Finding a wanted surface energy among films that contain sodium

The question is which of 10 films that contain sodium has a surface energy of 0.29 J/m², within 0.03 J/m². I calculated the surface energy for one candidate at a time, with PET-MAD-S 1.6+D3(BJ) in UPET. Each candidate's mean nearest-neighbour distance is known from earlier calculations, as follows:

<table>
<tr><th>candidate</th><th>crystal structure</th><th>film</th><th>mean nearest-neighbour distance (Å)</th></tr>
<tr><td>NaBiS2(010)</td><td>Fdd2</td><td>11.6 Å</td><td>2.658</td></tr>
<tr><td>NaBr(001)</td><td>rock salt</td><td>11.8 Å</td><td>2.922</td></tr>
<tr><td>Na4ZnCdS4(001)</td><td>I222</td><td>5.4 Å</td><td>2.569</td></tr>
<tr><td>NaF(001)</td><td>rock salt</td><td>9.3 Å</td><td>2.281</td></tr>
<tr><td>NaLi2Sc3N3Cl3(010)</td><td>Cm</td><td>10.0 Å</td><td>2.169</td></tr>
<tr><td>Na3Li3I2Cl4(110)</td><td>P2/m</td><td>6.9 Å</td><td>2.478</td></tr>
<tr><td>NaS(11-20)</td><td>P6_3/mmc</td><td>4.5 Å</td><td>2.420</td></tr>
<tr><td>NaSnN(11-20)</td><td>P6_3mc</td><td>10.0 Å</td><td>2.178</td></tr>
<tr><td>Na6BiSb(11-20)</td><td>P-6m2</td><td>5.4 Å</td><td>3.053</td></tr>
<tr><td>Na2PdC2(11-20)</td><td>P-3m1</td><td>6.7 Å</td><td>1.893</td></tr>
</table>

Among films that contain sodium, a larger mean nearest-neighbour distance mostly goes with a lower surface energy. That is what earlier results show. It guided my choice here.

NaS(11-20) came first. Its surface energy is 0.57 J/m². The result is above the target. I moved to a crystal with a larger mean nearest-neighbour distance, NaBiS2(010) with 2.658 Å. It comes out at 0.45 J/m². The linear estimate from the last two results points to a mean nearest-neighbour distance near 2.975 Å. The closest remaining candidate is NaBr(001), with 2.922 Å. Its result is 0.27 J/m². That settles it, after three runs in total.